The question is simple to state: what share of Ge replaced by Si gives Ge (diamond) a lattice parameter a of 5.499 Å, to within 0.010 Å? Calculations with LDA in SIESTA 5.4.2 provide the answer. For this question, I am limited to 0, 12.5, 62.5, 75 and 100 %.

I begin at 0 %, which gives 5.673 Å.

Since I began at an extreme setting and the value was too high, every remaining candidate lies on one side of it. I therefore move to 62.5 % and obtain 5.504 Å.

That is close enough to the target of 5.499 Å, and I stop after two runs.